Which biaxial strain in the (0001) plane gives Zr3Si3N8 (R3) the band gap we want?

I want the band gap of Zr3Si3N8 (R3) to come to 2.362 eV, within 0.005 eV, and I search for the biaxial strain in the (0001) plane that achieves this with PBEsol calculations in GPAW 26.7.0. Runs are available at -2.4, -1.2, 0, +1.2 and +2.4 % and at no other setting.

Starting at −2.4 %, I obtain 2.523 eV. Too high on the first run, at a setting that cannot be pushed further: so the remaining candidates all lie on one side. The next run uses 0 % and gives 2.417 eV. Drawing a straight line through the last two results, I expect the target near +1.2 %. I run the closest available setting, +1.2 %, and get 2.373 eV. That step was in the right direction, though too small. At +2.4 %, further along, I get 2.360 eV. That is within the tolerance, which ends the search. An interpolation between the runs gives about +2.22 % for exactly 2.362 eV.